### Matching a target shear modulus within crystals of two elements

Looking among 14 crystals of two elements for a shear modulus of 96.71 GPa within 5.00 GPa. Shear modulus is calculated for one candidate at a time, with PET-OMat-S in UPET 0.3.1.

Earlier calculations give the mean nearest-neighbour distance of each candidate:

```
candidate           mean nearest-neighbour distance (Å)
B2Te5 (I4/m)                                       2.40
AlCu8 (I4/mmm)                                     2.57
Si13Ge (R3m)                                       2.37
Nb5C6 (P6_3/mcm)                                   2.22
Al7Ag (Fm-3m)                                      2.86
MgAl4 (R-3m)                                       2.85
SiPb3 (P6_3mc)                                     2.80
RuB2 (Fddd)                                        2.02
Ag3Pt (Cu3Au type)                                 2.89
Ni7Pd (C2/m)                                       2.48
HfV2 (cubic Laves)                                 2.73
Ge3C (P-4m2)                                       2.18
SnO2 (Pa-3)                                        2.11
Ni3Pd2 (Immm)                                      2.50
```

The choice is guided by earlier results for crystals of two elements: where the mean nearest-neighbour distance is larger, the shear modulus is mostly lower.

HfV2 first: 2.29 GPa. That is too low, so the next candidate has a smaller mean nearest-neighbour distance: Ge3C, with 2.18 Å. It gives 49.02 GPa. The result is too low, so RuB2 follows, its mean nearest-neighbour distance smaller at 2.02 Å. Result 178.71 GPa. The last two results, joined by a straight line, reach the target at a mean nearest-neighbour distance of approximately 2.12 Å. The next candidate is therefore SnO2 (2.11 Å), giving 97.66 GPa. It is within tolerance, so this is the crystal sought.